## Crystals that contain silicon selected by their refractive index

We ask which of 12 crystals that contain silicon has a refractive index of 2.00, within 0.02. The refractive index is calculated with PBE in VASP, one candidate at a time. Earlier calculations give the band gap of each candidate, as listed in the following table.

```
candidate,structure,band gap (eV)
Si3N4,P6_3/m,4.25
SiGe3O8,Cmmm,1.88
SiO2,P3_221,5.67
SiSnC2,P-4m2,1.14
SiO2,Pbcn,5.25
SiGeSn2O8,Imm2,1.38
HfSiO4,P-42_1m,3.15
HfSiN2O,P2_1,3.63
In2SiGeO7,Cm,2.24
HfSi2O6,C2,5.04
SiO2,P6_322,5.44
Si2GeSnO8,Immm,2.13
```

Among crystals that contain silicon, a larger band gap has mostly gone together with a lower refractive index in earlier results, and the search makes use of this.

1. A first calculation on SiO2 (P6_322) yields 1.47.
2. That falls short of the target, which points to a smaller band gap. The next candidate is HfSiO4 (3.15 eV), and it yields 2.08.
3. Drawing a straight line through the two most recent results, the target corresponds to a band gap of roughly 3.45 eV. Of the candidates left, HfSiN2O (3.63 eV) is nearest, and its result is 1.99.

That crystal meets the target within the tolerance, so the search concludes here, having taken three runs.